### Search among crystals that contain aluminium for a wanted formation energy

The question was which of 10 crystals that contain aluminium would give a formation energy of −0.260 eV/atom, with a tolerance of 0.010 eV/atom. Candidates were calculated one after the other with PBEsol in VASP.

Before the search began, we collected the volume per atom of each candidate from earlier calculations, as shown in the table.

```json
[
  {"candidate": "Ti2TaNbAl8Ni4 (Fmm2)", "volume per atom (Å³)": 14.2},
  {"candidate": "YAl4N5 (I4/m)", "volume per atom (Å³)": 9.7},
  {"candidate": "Al5Ag (C2/m)", "volume per atom (Å³)": 16.3},
  {"candidate": "AlIn3As2P2 (Pm)", "volume per atom (Å³)": 25.3},
  {"candidate": "AlGa4Sb4As (Cm)", "volume per atom (Å³)": 27.5},
  {"candidate": "Al3InAs2P2 (Fmm2)", "volume per atom (Å³)": 22.8},
  {"candidate": "AlIn5N6 (R3)", "volume per atom (Å³)": 14.5},
  {"candidate": "MgZrAlRu (F-43m)", "volume per atom (Å³)": 16.8},
  {"candidate": "TiTaAl3Co6Ni (Pmm2)", "volume per atom (Å³)": 12.0},
  {"candidate": "Li8AlGa3Rh4 (P-43m)", "volume per atom (Å³)": 13.0}
]
```

Among crystals that contain aluminium, earlier results indicated that the formation energy was mostly higher where the volume per atom was larger. The search was guided by this.

The calculation for the first candidate, Al5Ag, gave −0.006 eV/atom.

With the result too high, we chose Li8AlGa3Rh4, whose volume per atom of 13.0 Å³ was smaller. Its calculation gave −0.459 eV/atom.

A linear estimate based on the last two results gave a volume per atom of about 14.4 Å³. AlIn5N6, with 14.5 Å³, came nearest of the candidates left and gave −0.252 eV/atom.

With this result close enough to −0.260 eV/atom, the search among the crystals was complete.